I looked for the strain along [0001] under uniaxial stress at which the uniaxial stress of GaCuTeS (R3m) reaches -2.118 GPa, within 0.200 GPa, by calculating it with PBEsol in VASP. Only -2, -1, +1 and +2 % can be used as settings.

Starting at +1 %, I obtain 1.021 GPa. At this point the result was too high. It is known that more stretching needs more tensile stress, so the next run used -1 % and gave -1.087 GPa. A linear estimate from the last two points gives about -2.0 %, so I chose the nearest available setting, -2 %. This yields -2.218 GPa. The value is within the tolerance, so the search was complete after three runs.

Below, each run mentioned in the text appears in the order in which I performed it.

```
strain (%)  uniaxial stress (GPa)
1                           1.021
-1                         -1.087
-2                         -2.218
```